Among 10 crystals that contain indium, a crystal is sought whose longitudinal speed of sound is 4.5 km/s, to within 0.1 km/s. For this purpose the longitudinal speed of sound is calculated candidate by candidate with MACE-MPA-0 using MACE.

From earlier calculations, the mean nearest-neighbour distance is known for each of the candidates. The table below gives these values.

| candidate | mean nearest-neighbour distance (Å) |
|---|---|
| GaInP2 (P4/mmm) | 2.673 |
| Ti2InCu (I4/mmm) | 2.839 |
| Mn2In8NiCu (P422) | 2.782 |
| GaIn2N3 (Cm) | 2.058 |
| YInSi2O7 (C2) | 1.748 |
| AlInP2 (P3m1) | 2.430 |
| In5SbP4 (I-4) | 2.609 |
| GaInN2 (P-4m2) | 2.036 |
| Mn2In8CuAg (P422) | 2.823 |
| Sc2Ga5InN8 (P-42m) | 2.007 |

The selection makes use of the observation, from earlier results for crystals that contain indium, that a larger mean nearest-neighbour distance is mostly accompanied by a lower longitudinal speed of sound.

1. The first candidate is Mn2In8CuAg, for which a longitudinal speed of sound of 3.2 km/s is obtained.
2. The value is too low. The next candidate is therefore AlInP2, whose mean nearest-neighbour distance is smaller, at 2.430 Å, and for which 5.9 km/s is obtained.
3. A straight line through the last two results places the target at a mean nearest-neighbour distance of about 2.634 Å. Of the candidates left, In5SbP4 comes nearest, with 2.609 Å, and it gives 4.4 km/s.

The search is concluded with In5SbP4, whose value of 4.4 km/s satisfies the target of 4.5 km/s.